Finding a target maximum zone-centre phonon frequency without LO shift among crystals that contain ruthenium

Goal: which of 8 crystals that contain ruthenium has a maximum zone-centre phonon frequency without LO shift of 246.8 cm⁻¹, within 8.0 cm⁻¹? Maximum zone-centre phonon frequency without LO shift calculated one candidate at a time, with PBEsol in VASP. Candidates and their mean atomic mass, known in advance:

\begin{tabular}{lrr}
\hline
candidate & structure & mean atomic mass (u) \\
\hline
NiPtRu2 & P4/mmm & 113.98 \\
TaRuBi & half-Heusler & 163.67 \\
TiPtRuSi2 & I-4m2 & 80.04 \\
TaAl3Ru2 & P4mm & 77.34 \\
Co2RuSi & Heusler & 61.76 \\
Ru2P & antifluorite & 77.70 \\
NiRuWMo & Pmm2 & 109.89 \\
NiRu & R-3m & 79.88 \\
\hline
\end{tabular}

We pick using a trend seen before in crystals that contain ruthenium. Those with a higher mean atomic mass mostly have a lower maximum zone-centre phonon frequency without LO shift. The trend is not assumed beyond crystals that contain ruthenium. First candidate: TaAl3Ru2. Maximum zone-centre phonon frequency without LO shift: 424.1 cm⁻¹. The value is too high. With a higher mean atomic mass of 113.98 u, NiPtRu2 is next and gives 211.5 cm⁻¹. Linear estimate for mean atomic mass: 107.90 u. NiRuWMo is closest among those left, with 109.89 u. Value 243.9 cm⁻¹. The crystal we looked for is found. The search ends.